The task: find the strain along [0001] under uniaxial stress at which Zn3CdS4 (P3m1) has a band gap of 1.336 eV, within 0.008 eV. We use PBE in GPAW 26.7.0 for each run. Pick from 0, +0.8, +1.6 and +2.4 %. Those are the only settings we can run.

We start at 0 %. The result is 1.499 eV. The first run sat at one end of the settings, and the value was too high. There is nowhere to go but the other way. So the next run uses +0.8 %, which gives 1.448 eV. A straight line through the last two points meets the target at roughly +2.56 %. So we try +2.4 % next. The result is 1.341 eV. The search ends here, after three runs, since this result meets the target within the tolerance.

All the runs above are gathered in the next table. The order is the order in which they were run.

| strain (%) | band gap (eV) |
|---|---|
| 0 | 1.499 |
| 0.8 | 1.448 |
| 2.4 | 1.341 |